Goal: among 11 crystals of space group Fm-3m, one with a density of 16.3 g/cm³, within 0.2 g/cm³. Candidates run one by one with PBE in VASP. Mean atomic mass is known for all candidates and listed here:

| candidate | mean atomic mass (u) |
|---|---|
| SnH7 | 16 |
| RbK15Cl16 | 39 |
| Cs2AgSbF6 | 61 |
| NiGe3 | 69 |
| AlGeS6 | 36 |
| W3Ge | 156 |
| VRu2Si6 | 47 |
| CoSn3 | 104 |
| Cs2SnI6 | 127 |
| MoSi6 | 38 |
| Ca7CuF16 | 27 |

In earlier results for crystals of space group Fm-3m, the density is mostly higher when the mean atomic mass is higher. This is used to pick candidates.

1. Beginning with Cs2AgSbF6, the result is 4.8 g/cm³.
2. That is too low, so the next candidate has a higher mean atomic mass: W3Ge, with 156 u. It gives 16.4 g/cm³.

That meets the target. The search ends with this crystal after two runs.